# Si5GeN8 (I-4): setting electronic permittivity by biaxial strain in the (100) plane

Search over biaxial strain in the (100) plane for Si5GeN8 (I-4). Target electronic permittivity: 4.70 ± 0.01. Method r2SCAN, program unnamed. Runs are possible only at 0, +1.5, +3 and +4.5 %.

The starting run, at 0 %, yields 4.52.

Starting at an end of the range gave a value that was too low. That leaves settings on one side only. The next run uses +1.5 % and gives 4.56.

Continuing past the last setting, +4.5 % gives 4.70.

This result is close enough to 4.70, and the search ends.